## Finding the pressure that gives SnAsF (half-Heusler) the wanted lattice parameter a

This search looks for the pressure that gives SnAsF (half-Heusler) a lattice parameter a of 6.067 Å, within 0.006 Å. All runs use PBEsol in VASP 6.6.1. The available settings are 0, 1.5, 3 and 6 GPa, and no others can be run.

We start at 0 GPa and get 6.132 Å. We know that pressure usually shortens the lattice parameters. With the current value too high, that points toward 1.5 GPa, which comes out at 6.096 Å. The last two runs, joined by a straight line, point to about 2.7 GPa. So we take 3 GPa, the closest available setting, which gives 6.063 Å. The target of 6.067 Å is met within the tolerance, and the search ends here.